The target is a volume per atom of 18.2 Å³, within 0.3 Å³, among 9 crystals that contain vanadium. The volume per atom is obtained for one candidate at a time from PBE calculations in VASP. The following table gives the mean atomic mass of every candidate, which is known in advance.

```
candidate,structure,mean atomic mass (u)
V2ZnP4O14,P-1,24.5
MgVOs2C4,P4mm,63.0
ZrV3Ru2B,Fd-3m,65.3
VGaSb4Se10,Cm,87.3
ScVGe4,F222,64.4
VIrO4,P-42_1m,51.2
VW2Si6,C2/m,65.2
ZrVMnOs,F-43m,96.8
GdVO4,I4_1/amd,45.4
```

Within crystals that contain vanadium, earlier results show a larger volume per atom mostly accompanying a higher mean atomic mass, which guides the selection.

The first candidate is VIrO4, whose volume per atom comes out as 10.5 Å³.

The result lies below the target. Moving to a higher mean atomic mass, the next candidate is ZrV3Ru2B, at 65.3 u, and it gives 14.3 Å³.

A straight line through the last two results puts the target at a mean atomic mass of about 79.8 u. Of the remaining candidates, VGaSb4Se10 comes nearest (87.3 u), and it gives 29.6 Å³.

After three runs, no crystal satisfying the criterion has been found. The results obtained and the rule that directed the search indicate a mean atomic mass in the range from 65.3 u to 87.3 u for the wanted crystal. No candidate that has not yet been tried lies in this range. The nearest value recorded is 14.3 Å³, for ZrV3Ru2B.